The target is a strain normal to the plane of 1.365 % for Ti (hcp), within 0.100 %, and the setting to be found is the biaxial strain in the (0001) plane. All runs use AM05 in VASP. Runs are possible at -1.6, -0.8, +0.8 and +1.6 % and at no other setting.

Starting at -0.8 %, the calculation gives 0.700 %. So far the result is too low. It is known that a crystal that is stretched in a plane usually gets thinner across it, and this points to -1.6 % as the next setting. That run gives 1.387 %. This meets the target: at -1.6 %, the value is 1.387 %. In total, two runs were needed. If one interpolates between the runs, the 1.365 % mark would be hit at roughly -1.574 %.